The following question is considered: at which pressure is a minimum direct gap of 0.585 eV obtained for HfTiPb2S6 (Pmm2), within 0.030 eV? It is answered by calculations with PBE in VASP. The settings open to calculation are restricted to 0, 2, 4 and 6 GPa.

The first run, at 0 GPa, gives 1.098 eV. A value that is too high was obtained in the first run, which used the end point of the range of settings. The remaining settings all lie on one side of it, and 2 GPa is taken next. It gives 0.753 eV.

The change was in the right sense but insufficient. A run further on, at 6 GPa, follows and yields 0.524 eV. A straight line drawn through the last two points meets the target at about 4.9 GPa. The next run is carried out at the nearest available setting, 4 GPa, with the result 0.590 eV. This is within the tolerance, and the search ends.

The following table records all of the runs described above, in chronological order.

```
pressure (GPa),minimum direct gap (eV)
0,1.098
2,0.753
6,0.524
4,0.590
```